For NbO2 (I4_1/amd), we look for the biaxial strain in the (110) plane that gives a volume per atom of 11.22 Å³ within 0.01 Å³, using LDA calculations in SIESTA. Runs are possible only at -1.5, -1, -0.5 and 0 %, and the search therefore stays within this set.

Starting at -1 %, we find 11.26 Å³. So far the value is too high. We know that stretching a crystal usually gives it more volume. The next run therefore uses -1.5 % and returns 11.20 Å³. The target of 11.22 Å³ lies between the results for the neighbouring settings -1.5 % and -1 %, but neither result falls within the tolerance. The closest is -1.5 % with 11.20 Å³. A straight line between the two results reaches the target at about -1.33 %.